# Screening crystals of space group Amm2 by volume per atom

Here the task is to find, among 10 crystals of space group Amm2, a crystal with a volume per atom of 12.977 Å³, within 0.600 Å³. The volume per atom is calculated in UPET 0.3.1 with PET-MAD-S 1.6, candidate by candidate. Below, each candidate is listed with its mean atomic mass, which is already known.

```
candidate      mean atomic mass (u)
VMoSi3Ge                       50.6
Mo2Si3Ge                       58.1
Na4CrSO8                       21.7
AlIn3SbP3                      73.3
Al3In3Sb2AsP3                  69.7
PdPt5Ge3                      144.4
Cs4Ag2BiSb                    134.8
MgCd2HgSe4                     95.7
Ti3VSi8                        34.9
Si5Ge3                         44.8
```

Earlier results for crystals of space group Amm2 show that those with a higher mean atomic mass mostly have a larger volume per atom. This relation guides the choice among the candidates.

The search starts with Mo2Si3Ge, which gives 13.705 Å³. The result is too high. The next candidate therefore has a lower mean atomic mass: VMoSi3Ge, at 50.6 u, which gives 13.287 Å³. This crystal meets the target, and the search ends after two runs.